Finding the strain along [1-100] under uniaxial stress that gives Al6C3N2 (R-3m) a chosen volume per atom

The aim of this experiment is to find the strain along [1-100] under uniaxial stress at which Al6C3N2 (R-3m) has a volume per atom of 11.17 Å³, with a tolerance of 0.01 Å³. The runs use PBEsol in VASP. Within this protocol, a run can be made at each of -1, -0.5, 0, +0.5 and +1 %, and at no setting outside this list.

The first run, at 0 %, gives 11.23 Å³. The present result is too high, and stretching a crystal usually gives it more volume. This points to -1 % as the next setting. There the value comes out at 11.17 Å³. This value satisfies the tolerance, so the protocol stops at this point.